### Target minimum direct gap in crystals that contain boron

Which of 14 crystals that contain boron has a minimum direct gap of 4.00 eV, within 0.20 eV? The minimum direct gap is calculated with r2SCAN in GPAW, one candidate at a time. Below are the candidates with their volume per atom, taken from earlier calculations.

```
candidate   structure  volume per atom (Å³)
AlB2N3             Cc                   8.9
BPO4              I-4                  10.5
LiBS2             R3m                  15.2
AlInBAs3           Cm                  21.0
BSi2As          I-42d                  16.3
B3As2P           Imm2                  13.0
SrAl2B2Se7        R32                  31.3
InCu2BS4          I-4                  17.5
B3AsO6             C2                  10.7
AlB2SbP2         P3m1                  16.8
MgB2C2           Pnnm                   9.2
B2SbAs          P-4m2                  15.8
GaB2P3           P3m1                  14.5
YGa3B4O12         R32                   9.7
```

Among crystals that contain boron, those with a larger volume per atom mostly have a smaller minimum direct gap. We use this trend to choose the next candidate.

LiBS2 is calculated first and gives 1.50 eV. This is too low. The next candidate should have a smaller volume per atom. AlB2N3, at 8.9 Å³, gives 4.06 eV. This crystal is the one we were looking for. The search ends after two runs.